# Finding a crystal with a set effective hole mass among crystals of four elements

The task is to pick out, from 8 crystals of four elements, a crystal whose effective hole mass is 0.8 mₑ within 0.1 mₑ. Candidates are run one after another with PBEsol in VASP 6.6.1. The candidates and their minimum direct gaps, known from earlier runs:

| candidate | structure | minimum direct gap (eV) |
|---|---|---|
| Cd4Te2SeS | Cm | 0.400 |
| Ti2SiPb3O9 | P4/mmm | 1.146 |
| GePbH2O4 | I-42d | 3.990 |
| Zn6TeSe3S2 | C2 | 1.279 |
| Al3B2As3P2 | R3m | 0.435 |
| AgSbSO | P3m1 | 1.464 |
| Zn2AlPN4 | I-4 | 3.473 |
| Cd2Pb3SeS4 | R3m | 0.547 |

Past results for crystals of four elements: where the minimum direct gap is larger, the effective hole mass is mostly larger too. Choosing candidates on that basis.

First candidate: GePbH2O4, effective hole mass 1.9 mₑ. Too high, so next a crystal with a smaller minimum direct gap: AgSbSO (minimum direct gap 1.464 eV), which gives 0.8 mₑ. This is the crystal sought (target 0.8 mₑ). Search stopped after two runs.